## Worked example: tuning the lattice parameter b of GaIn5As6 (Cm) through the share of As replaced by Sb

Problem: at which share of As replaced by Sb does the lattice parameter b of GaIn5As6 (Cm) reach 4.516 Å, within 0.020 Å? We answer this with PBEsol calculations in VASP. Calculations are available only at the following settings: 0, 16.7, 50, 83.3 and 100 %.

We begin at 0 % and obtain 4.259 Å. Our first choice was an extreme setting, and it produced a value that is too low. Only one side of the range is left to search. Running 16.7 % gives 4.309 Å. Next, a straight line through the two latest points suggests about 86 %. The nearest available choice, 83.3 %, yields 4.519 Å. With 4.519 Å at 83.3 %, the target is met. In total, three runs were needed.